Among 11 crystals of space group Pm that contain nitrogen, we look for one whose effective electron mass lies within 0.008 mₑ of 0.392 mₑ. The calculations use CP2K 2026.2 at the LDA level, one candidate at a time. Before these calculations, all structures had been relaxed with r2SCAN.

Each candidate's minimum direct gap has already been calculated. The values are summarised in the table below.

```
candidate    minimum direct gap (eV)
Y3Al3Ga2N8                       1.9
Si3Ge2SnN8                       2.9
Si3Sn3N8                         1.7
Ga3In2B3N8                       0.6
AlGa2BN4                         2.5
Sc3Al3Ga2N8                      2.8
ScGaIn2N4                        1.0
SiGe5N8                          2.7
AlIn2BN4                         0.8
ScGa3N4                          2.2
AlGaIn2N4                        0.7
```

The choice of candidate is guided by earlier results for crystals of space group Pm that contain nitrogen: in these, the minimum direct gap and effective electron mass mostly rise together, so a larger minimum direct gap points to a larger effective electron mass. We begin with ScGa3N4, which gives 0.215 mₑ. The last result is short of the target, so the search moves to Si3Ge2SnN8, which has a larger minimum direct gap (2.9 eV). It returns 0.392 mₑ. As this falls within the tolerance, the search ends with this crystal after two runs.